**Matching a target longitudinal speed of sound within a set of crystals that contain molybdenum**

Using SevenNet-l3i5 in SevenNet, we look for a crystal with a longitudinal speed of sound of 6.69 km/s, within 0.10 km/s, among 11 crystals that contain molybdenum. The candidates are calculated one by one.

The table below lists the mean atomic mass of each candidate, which is already known.

```
candidate            mean atomic mass (u)
MoN (WC type)                          55
TiTa2Mo2C5 (I4/mmm)                    66
MoP2 (C2/m)                            53
Zr2HfMoN4 (Pmm2)                       64
TiMoC (P3m1)                           52
TiNiMo2Ge8 (Pm)                        73
VMoN2 (P3m1)                           44
NbVMo (I4mm)                           80
ZrMoN2 (P-6)                           54
TaWMo2As4 (Pmm2)                      107
Zn3Mo (Cu3Au type)                     73
```

Earlier results for crystals that contain molybdenum show that those with a higher mean atomic mass mostly have a lower longitudinal speed of sound. We use this to guide the choice. We start with TiMoC. Its longitudinal speed of sound is 6.80 km/s. That is too high, so the next candidate should have a higher mean atomic mass: ZrMoN2, with 54 u. It gives 6.69 km/s. We are within the tolerance now, so the search stops here with this crystal after two runs.